The goal is the number of layers that brings the minimum direct gap of GaSe (P6_3/mmc) to 2.140 eV, within 0.050 eV. We calculate with PBE+D3(BJ) in VASP. Runs exist only at the following settings: 1, 2, 3 and 4 layers.

The search begins at 4 layers, which gives 1.146 eV.

A value that is too low at the outermost setting leaves only one direction open. The search therefore tries 2 layers next and obtains 1.554 eV.

We keep the direction and extend the step to 1 layer, which returns 2.134 eV.

This lies within the tolerance, so the search stops.